This brief records a search among 14 crystals that contain indium for a minimum direct gap of 2.258 eV (tolerance 0.060 eV). Each candidate is calculated in turn with GPAW at the PW91 level.

Previous calculations give the following volumes per atom for the candidates.

| candidate | structure | volume per atom (Å³) |
|---|---|---|
| AlInAsP | Pmm2 | 24.707 |
| Al2InSb2As | I-4m2 | 29.431 |
| In2CdO4 | spinel | 14.306 |
| Sr2InAgO4 | P4/mmm | 18.053 |
| GaIn3AsP3 | Pmm2 | 25.617 |
| ScInN2 | P4/mmm | 12.221 |
| Al2GaInP4 | P3m1 | 22.228 |
| GaInO3 | R-3 | 11.610 |
| ScAlInN3 | P3m1 | 10.956 |
| InP | zinc blende | 26.237 |
| AlIn2N3 | I-4m2 | 13.965 |
| AlGaInP3 | P3m1 | 22.696 |
| AlInP2 | P-4m2 | 23.361 |
| Ca2InAgO4 | P4/mmm | 17.327 |

For crystals that contain indium, previous results indicate that the minimum direct gap is mostly smaller where the volume per atom is larger. The choice of candidates is guided accordingly.

Calculation begins with GaInO3, which gives 1.690 eV. Since the value falls short of the target, the next candidate has a smaller volume per atom. This is ScAlInN3 (10.956 Å³), which yields 2.255 eV. With this result inside the tolerance, the crystal is identified and the search stops.